The density of states near the Fermi level of LuOs2Si2 (I4/mmm) is to reach 0.519 states/eV per atom within 0.006 states/eV per atom. The biaxial strain in the (100) plane needed is found by calculations with r2SCAN in VASP. Of all settings, only -3, -1.5, 0, +1.5 and +3 % can be used for runs.

At 0 %: 0.553 states/eV per atom. Too high. One run does not show which way to go, so a second run at +3 %: 0.580 states/eV per atom. The last two runs, joined by a straight line, put the target near -3.8 %. At -3 %, the closest setting available: 0.466 states/eV per atom. The runs at -3 % and 0 % bracket the target. Next, -1.5 % between them, giving 0.523 states/eV per atom. That matches 0.519 states/eV per atom within tolerance, and the search stops here, after four runs.